There are 11 crystals that contain iridium to choose from. We want one whose density of states near the Fermi level is 0.527 states/eV per atom, within 0.050 states/eV per atom, and we calculate one candidate at a time with BLYP in SIESTA. The atomic positions and cell shapes had already been relaxed with PBEsol. The present calculations start from those structures.

The mean atomic mass of every candidate is known beforehand and is shown below.

```
candidate	structure	mean atomic mass (u)
NiPtIr6	P-6m2	175.9
MnIr	CsCl type	123.6
NiIrSiGe	Pmc2_1	87.9
Al5Rh4Ir	P4/m	73.9
LiAuIr	Imma	132.0
TaRhIr2	P4/mmm	167.1
CoIrSi4	P4/mmm	60.6
AuIr	CsCl type	194.6
Mn5Ir2Mo	Amm2	94.4
V2Cu3Ir3	P-4m2	108.6
IrRu3	R-3m	123.9
```

Among crystals that contain iridium, a higher mean atomic mass has mostly gone with a higher density of states near the Fermi level in earlier results. This helps us decide which candidate to try.

The search opens with Al5Rh4Ir, whose density of states near the Fermi level turns out to be 0.274 states/eV per atom.

That is too low, so next we pick a crystal with a higher mean atomic mass: Mn5Ir2Mo, at 94.4 u. It gives 1.145 states/eV per atom.

The last two results define a straight line. It reaches the target at a mean atomic mass of roughly 79.9 u, so we take NiIrSiGe, with 87.9 u. The result is 0.346 states/eV per atom.

Let us take stock. The results so far, combined with the rule that guided our choices, say that the crystal we seek should have a mean atomic mass between 87.9 u and 94.4 u. Checking the list of untried candidates, we find none in this range. The search therefore ends without a find. For comparison, the closest value seen across three runs was 0.346 states/eV per atom, for NiIrSiGe.